GeBiSbSe4 (single layer): biaxial strain in its plane needed for a given film height

At which biaxial strain in its plane does GeBiSbSe4 (single layer) have a film height of 10.149 Å? Tolerance 0.020 Å. Runs use LDA in GPAW 26.7.0. The available settings are -1.2, 0, +1.2 and +2.4 %. Nothing in between can be run.

First run at 0 %: 10.258 Å. Too high. One run does not show which way to go. Second run at +1.2 %: 10.139 Å. This meets the target of 10.149 Å. Done after two runs.